Our task is to find the biaxial strain in the (0001) plane at which SiGe2Sn (R3m) has a volume per atom of 23.9 Å³, within 0.1 Å³. We shall do this by running LDA calculations in VASP 6.6.1. We are limited to a fixed set of settings here, namely -0.8, 0, +0.8 and +1.6 %, so no other values can be chosen.

A first run at +1.6 % returns 24.8 Å³. With the value currently too high, we can use the fact that stretching a crystal usually gives it more volume. This points us to 0 %, which gives 24.2 Å³. Using a linear estimate based on the last two runs, the target should lie at about -0.80 %. We try -0.8 %, the nearest available setting, which gives 23.9 Å³. That falls within the tolerance, and the search is complete.